## Matching a target elastic constant C11 within crystals of space group R-3m

An elastic constant C11 of 17 GPa, within 4 GPa, is sought among 9 crystals of space group R-3m. The elastic constant C11 of each candidate is obtained separately from a PBE+D3 calculation in CP2K.

For each candidate the mean nearest-neighbour distance is already known from earlier calculations, and these values are collected in the following table.

| candidate | mean nearest-neighbour distance (Å) |
|---|---|
| LiAgH2 | 1.7660 |
| LiSbSe2 | 2.8258 |
| Al2TeSe2 | 2.5812 |
| P2Se3 | 2.5730 |
| LiSbTe2 | 3.0194 |
| CsRbBr2 | 3.6033 |
| InP | 2.4068 |
| LiSbS2 | 2.7091 |
| CsRbH2 | 3.0753 |

The choice is guided by earlier results for crystals of space group R-3m, in which the elastic constant C11 mostly falls as the mean nearest-neighbour distance rises.

The crystal LiSbSe2 comes first, and its elastic constant C11 turns out to be 90 GPa.

To bring the result down, a crystal with a larger mean nearest-neighbour distance is needed, and CsRbH2, with a mean nearest-neighbour distance of 3.0753 Å, gives 19 GPa.

This meets the target of 17 GPa within the tolerance, so this crystal is the match, after two runs.